### Finding the strain along [001] under uniaxial stress that sets the density of FePt3 (P4/mmm)

Target: a density of 18.580 g/cm³ for FePt3 (P4/mmm), within 0.007 g/cm³. Setting: strain along [001] under uniaxial stress. Method: PBEsol in VASP. Calculations are available only at -1.6, -0.8, 0, +0.8 and +1.6 %.

At 0 %, the result is 18.619 g/cm³.
The current result is too high. It is known that stretching a crystal usually lowers its density. The search therefore moves to +0.8 %, which gives 18.582 g/cm³.
The result lies within the tolerance. The search ends after two runs.